Calculations with PBEsol in Quantum ESPRESSO are used to find the pressure at which Zr4Ru2N (Fd-3m) has a lattice parameter a of 12.096 Å, to within 0.010 Å. Calculations are available for 0, 4, 8 and 16 GPa only.

The search is started at 0 GPa, which gives 12.256 Å.

The result is too high, and pressure usually shortens the lattice parameters. The next setting is therefore 4 GPa, for which 12.174 Å is obtained.

From the last two runs, a straight line suggests about 7.8 GPa. The closest setting available is 8 GPa, which yields 12.099 Å.

This result lies within the tolerance, so no further runs are made.